Calculations with MACE-MPA-0 in MACE are carried out at several values of the biaxial strain in the (100) plane until the density of SnSiO4 (Cmmm) lies within 0.02 g/cm³ of 6.13 g/cm³. The available runs are limited to the settings -4.5, -3, -1.5 and 0 %.

The first calculation, at −3 %, yields 5.98 g/cm³. It is known that stretching a crystal usually lowers its density. With the current value too low, the appropriate next setting is therefore −4.5 %, giving 6.13 g/cm³. The result meets the target within the tolerance, and the search stops here, after two runs.